I wanted to find the pressure at which SiGe2C (P3m1) has a lattice parameter a of 3.6107 Å (tolerance 0.0100 Å), so I ran UPET with PET-OMat-S at several settings. Runs are possible only at 0, 4, 8, 12 and 16 GPa.

I began with 0 GPa, which gave 3.7519 Å. The value so far was too high. Since pressure usually shortens the lattice parameters, I knew which side to go to, and the next run at 4 GPa gave 3.6771 Å.

A linear estimate from the two latest runs gives about 7.6 GPa. The nearest available setting is 8 GPa, and there the result was 3.6126 Å. This is close enough to 3.6107 Å, and the search ended with that run.